Suppose we need the mean nearest-neighbour distance of Sc4TiPN4 (Cm) to be 2.1787 Å, within 0.0020 Å. We find the biaxial strain in the (100) plane that achieves this by calculating with MACE-MPA-0 in MACE 0.3.16 at one setting after another. Only a fixed set of settings is available for the runs, namely -4.5, -3, -1.5 and 0 %.

To start, we try 0 %, which gives 2.1930 Å. The result so far is too high. Since stretching a crystal usually moves its atoms apart, the next setting should lie on the side that corrects this, so we ran -3 %, which gave 2.1789 Å. This result meets the target within the tolerance, so we stopped the search at this point.